# Finding the pressure that gives CaCrO4 (I4_1/amd) a prescribed elastic constant C11

For CaCrO4 (I4_1/amd), the elastic constant C11 depends on the pressure. The aim is to find the setting that gives 172 GPa within a tolerance of 5 GPa, and PBEsol calculations in VASP are used for this. Calculations can be carried out at the following settings only: 0, 2.5, 5 and 10 GPa.

The search is begun at 0 GPa, where 144 GPa is found. The first run was made at the extreme setting, and the value obtained is too low. Only settings on one side remain, so 2.5 GPa is taken next. It gives 172 GPa. This value is accepted, as it lies within the tolerance of the target.